## Locating a target mean nearest-neighbour distance for SrMnO3 (P6_3/mmc) by varying the biaxial strain in the (0001) plane

Calculations with VASP, using PBE, are employed to determine the biaxial strain in the (0001) plane at which the mean nearest-neighbour distance of SrMnO3 (P6_3/mmc) equals 2.046 Å to within 0.002 Å. Calculations are, however, available only at -4.5, -3, -1.5 and 0 %, so the answer must be drawn from these settings alone.

We begin at 0 %, which gives 2.076 Å. It is known that stretching a crystal usually moves its atoms apart. As the result obtained so far is too high, the search moves accordingly to −1.5 %, where the value is 2.061 Å. A linear estimate from the last two points places the target near −3.0 %, so the next run is at −3 %, the closest setting available. It gives 2.047 Å. As this is within the tolerance of the target, the search is complete, having required three runs in all.